Calculations with PBEsol+D3 in GPAW 26.7.0, one candidate at a time, should find which of 13 crystals that contain gallium has a band gap of 0.44 eV within 0.09 eV.

The following table shows the mean atomic mass, known in advance for every candidate.

| candidate | structure | mean atomic mass (u) |
|---|---|---|
| GaAlP2 | Pmn2_1 | 39.66 |
| GaBN2 | P-4m2 | 27.14 |
| AgGaS2 | I-42d | 60.43 |
| GaIn5Se5S | P3m1 | 89.23 |
| GaAlN2 | Pmn2_1 | 31.18 |
| GaAlSb2 | P-4m2 | 85.06 |
| AlGa3As2P2 | Cm | 55.99 |
| GaAlAs2 | Pmn2_1 | 61.64 |
| GaAlSb2 | Pmn2_1 | 85.06 |
| GaInTe2 | P-3m1 | 109.94 |
| AlGa2As3 | I-4m2 | 65.20 |
| GaInN2 | Pmn2_1 | 53.14 |
| Ga3AlN4 | P3m1 | 36.52 |

Among crystals that contain gallium, a higher mean atomic mass mostly goes with a smaller band gap, as earlier results show. The search uses this to choose its candidates.

We begin with AlGa2As3 and obtain 0.92 eV.

The result lies above the target. We therefore turn to GaAlSb2 (P-4m2), whose mean atomic mass of 85.06 u is higher, and obtain 0.48 eV.

So the search ends here, with the crystal it looks for.